At which pressure does the band gap of AuBr (I4_1/amd) come to 1.6 eV, within 0.1 eV? This is found out here by a series of calculations with WC, carried out in FLEUR. For the relaxation of the crystal structures, which was done before these calculations, PBE had been used. For this question, the settings at which runs can be carried out are 0, 2, 4 and 6 GPa, and no others.

First, the calculation is run at 0 GPa, giving 1.9 eV.

The search was started at an extreme setting, and the result came out too high. Only one direction is left open. With 4 GPa, the next run yields 1.2 eV.

A linear estimate from the last two runs puts the target at about 1.7 GPa. Since the nearest setting that can be used is 2 GPa, the next run is made there. It gives 1.6 eV.

This is within the tolerance, so the search is complete.